Among 14 crystals that contain cobalt, one with a maximum zone-centre phonon frequency without LO shift of 270 cm⁻¹ to within 8 cm⁻¹ is sought. Candidates are calculated one after another, using PET-OMat-S in UPET.

Earlier calculations give the following values of mean nearest-neighbour distance for the candidates.

```
candidate           mean nearest-neighbour distance (Å)
Co6Ir (P-3m1)                                    2.4734
La2AlCoO6 (P4/mmm)                               2.0582
Nb2GaCoS2 (Pm)                                   2.3462
VFe5Co4 (P4/mmm)                                 2.4625
FeCo3Si3Ge (R3)                                  2.3155
AlCo2Rh (Immm)                                   2.4979
MnAlCoSn (F-43m)                                 2.7019
Co2Ni9Pt (P4/mmm)                                2.4746
Co2Ni (I4/mmm)                                   2.4621
K2InCoF6 (Fm-3m)                                 2.2809
FeCo4 (Immm)                                     2.4771
CoCuTeSe (R3m)                                   2.5214
CoAuSn2 (P-3m1)                                  2.6407
CoPt3Si8 (R-3m)                                  2.4176
```

Within crystals that contain cobalt, earlier results associate a larger mean nearest-neighbour distance mostly with a lower maximum zone-centre phonon frequency without LO shift, which guides the choice. Starting with CoAuSn2, the calculated maximum zone-centre phonon frequency without LO shift is 209 cm⁻¹. As the result lies below the target, CoCuTeSe is chosen next for its smaller mean nearest-neighbour distance of 2.5214 Å. It yields 185 cm⁻¹. Contrary to expectation from the mean nearest-neighbour distance, the result for CoCuTeSe is further from the target. The search proceeds with the remaining candidates. With the value too low, the next choice is CoPt3Si8, whose mean nearest-neighbour distance of 2.4176 Å is smaller. The calculation gives 379 cm⁻¹. A linear estimate from the last two results puts the target near a mean nearest-neighbour distance of 2.4759 Å. The nearest remaining candidate is FeCo4 (2.4771 Å), which yields 261 cm⁻¹. A straight line through the last two results places the target at a mean nearest-neighbour distance of about 2.4726 Å. Of the remaining candidates, Co6Ir comes closest, at 2.4734 Å, and gives 282 cm⁻¹. With the value too high, the next choice is Co2Ni9Pt, whose mean nearest-neighbour distance of 2.4746 Å is larger. The calculation gives 272 cm⁻¹. The result agrees with the target of 270 cm⁻¹ within the tolerance, and this crystal is therefore the one that was sought.